Calculations with HSE06@PBE in GPAW 26.7.0 are used to find the strain along [110] under uniaxial stress at which the band gap of KMgF3 (cubic perovskite) comes to 9.489 eV, within 0.020 eV. The structures used here had been relaxed beforehand with PBEsol. The runs are limited to -1.5, 0, +1.5 and +3 %, and no other settings can be calculated.

A first run was made at 0 %, giving 9.534 eV. This value is too high, and from a single run the direction of the correction cannot be told, so a second run was made at +1.5 %. It gave 9.457 eV. No available setting meets the tolerance. The results for the neighbouring settings 0 % and +1.5 % enclose the target of 9.489 eV, and the closer of the two is obtained with +1.5 %, at 9.457 eV. Linear interpolation between them places the target at about +0.9 %.